This page records a search among 13 crystals with the rock-salt structure for a longitudinal speed of sound of 7.28 km/s, with a tolerance of 0.20 km/s. Each candidate is calculated in turn with MACE-MPA-0 in MACE.

The table below gives the mean atomic mass of each candidate, which is already known.

```
candidate  mean atomic mass (u)
AuS                       114.5
LaSe                      108.9
HfN                        96.2
EuS                        92.0
ZnTe                       96.5
CaO                        28.0
EuTe                      139.8
YS                         60.5
TaC                        96.5
TiO                        31.9
YSb                       105.3
TiP                        39.4
GeS                        52.3
```

Earlier results for crystals with the rock-salt structure show that those with a higher mean atomic mass mostly have a lower longitudinal speed of sound, which guides the choice.

We start with LaSe, which gives 4.16 km/s.

The result is too low. Choosing a lower mean atomic mass, we take TiP, whose mean atomic mass is 39.4 u, and get 7.30 km/s.

This is the crystal in question, found after two runs.